# Searching films that contain zirconium for a given surface energy

The aim is to find, among 9 films that contain zirconium, a crystal whose surface energy is 1.990 J/m² to within 0.020 J/m². Candidates were calculated one after another using r2SCAN+D3(BJ)-ATM in the unnamed plane-wave code.

The table below gives, for each candidate, the mean nearest-neighbour distance obtained in earlier calculations.

| candidate | crystal structure | film | mean nearest-neighbour distance (Å) |
|---|---|---|---|
| Sr2ZrTiO6(100) | I4/m | 5.6 Å | 2.01 |
| ZrSO(101) | P4/nmm | 9.3 Å | 2.27 |
| BaZrO3(100) | I4/mcm | 9.0 Å | 2.15 |
| Zr2AuIrSn2(11-20) | R3m | 9.0 Å | 2.68 |
| ZrO2(110) | P2_1/c | 7.3 Å | 2.02 |
| ZrZnAgC2(100) | I-4m2 | 4.1 Å | 2.04 |
| ZrPd7As2(100) | I4/mmm | 6.1 Å | 2.54 |
| Li2MgZrO4(100) | I-4m2 | 10.5 Å | 2.06 |
| Ba2ZrO4(100) | I4/mmm | 4.2 Å | 2.19 |

In earlier results for films that contain zirconium, crystals with a larger mean nearest-neighbour distance have mostly shown a higher surface energy. This observation is used to choose among the candidates.

The first candidate is Ba2ZrO4(100), whose surface energy comes out as 0.902 J/m².

To raise the result, a candidate with a larger mean nearest-neighbour distance is needed. ZrPd7As2(100), at 2.54 Å, gives 1.577 J/m².

The value lies below the target. Zr2AuIrSn2(11-20), whose mean nearest-neighbour distance is larger at 2.68 Å, is therefore calculated next and gives 1.983 J/m².

Since the value is within the tolerance, this crystal is identified as the one sought, and no further candidates need to be examined.